### Selecting from crystals that contain niobium by density of states near the Fermi level

Which of 13 crystals that contain niobium reaches a density of states near the Fermi level of 0.40 states/eV per atom, within 0.04 states/eV per atom? Each candidate is calculated in turn with PBE in SIESTA 5.4.2. Earlier calculations give the volume per atom of each candidate, as listed in the table below.

| candidate | volume per atom (Å³) |
|---|---|
| Hf7Nb2 (P-6m2) | 21.50 |
| Hf2Nb3SiCN3 (Imm2) | 12.68 |
| TiNbCN (I4_1md) | 10.57 |
| Nb3Au (Pm-3n) | 18.02 |
| Zr2Nb3CN4 (Immm) | 11.53 |
| NbW3 (Fm-3m) | 16.56 |
| Nb3Mo (Fm-3m) | 17.49 |
| TaNbMo2 (Heusler) | 16.87 |
| Nb2WCN2 (P-6m2) | 10.96 |
| NbRu (Cmmm) | 16.04 |
| Ta7Nb (Im-3m) | 18.27 |
| TaNbMnMo3 (R3m) | 16.38 |
| NbCoNiIr (Pmmm) | 13.23 |

Earlier results for crystals that contain niobium show that those with a larger volume per atom mostly have a higher density of states near the Fermi level. The choice of candidate follows this rule.

First, Ta7Nb is calculated, giving 1.40 states/eV per atom. Since the result is too high, TiNbCN is taken next, with its smaller volume per atom of 10.57 Å³. It gives 0.35 states/eV per atom. The last two results, joined by a straight line, point to a volume per atom of about 10.94 Å³. Of the remaining crystals, Nb2WCN2, with 10.96 Å³, is closest and gives 0.28 states/eV per atom. For Nb2WCN2, the result departs from the target despite the rule of thumb. The volume per atom is evidently not the only factor, and the search proceeds. Since the result is too low, Zr2Nb3CN4 is taken next, with its larger volume per atom of 11.53 Å³. It gives 0.42 states/eV per atom. The crystal sought is thus found, its value meeting the target of 0.40 states/eV per atom within the tolerance.